Dependence of the Young's modulus of CaAlSiH (P3m1) on the biaxial strain in the (0001) plane and choice of a working point

We look for the biaxial strain in the (0001) plane that brings the Young's modulus of CaAlSiH (P3m1) to 106 GPa within 1 GPa, calculating with PBEsol in Quantum ESPRESSO 7.5. We can perform runs at -3, -2, -1 and 0 %, but at no other settings.

We begin at 0 %, which yields 99 GPa.

At the outer end of the range, the first run fell short of the target. This leaves one direction open, and the protocol continues with −1 %. The value obtained there is 103 GPa.

Assuming a straight-line dependence through the last two runs, the target would be met at about −1.8 %. At −2 %, the nearest available setting, the result is 106 GPa.

With this the target of 106 GPa is met within the tolerance, and the search is complete.

To close the protocol, the runs are listed below in the same order in which they were made.

| strain (%) | Young's modulus (GPa) |
|---|---|
| 0 | 99 |
| −1 | 103 |
| −2 | 106 |